### Value of biaxial strain in the (100) plane giving a required band gap for Al2Ga4As5P (Cm)

For Al2Ga4As5P (Cm), the biaxial strain in the (100) plane is varied until the band gap is 2.32 eV within 0.06 eV. All runs use PBE0@PBE in GPAW 26.7.0. All calculations used structures relaxed earlier with PBEsol. The settings open to calculation are -1.5, 0, +1.5 and +3 %, and no others.

The first run, at 0 %, gives 2.43 eV. The result lies above the target, and a single run gives no direction. The run at +3 % gives 1.78 eV. The results at 0 % and +3 % bracket the target. At +1.5 %, between them, the result is 2.11 eV. No available setting gives 2.32 eV within the tolerance. It falls between the results for 0 % and +1.5 %, and the closer of these is 0 %, with 2.43 eV. Linear interpolation suggests about +0.5 %.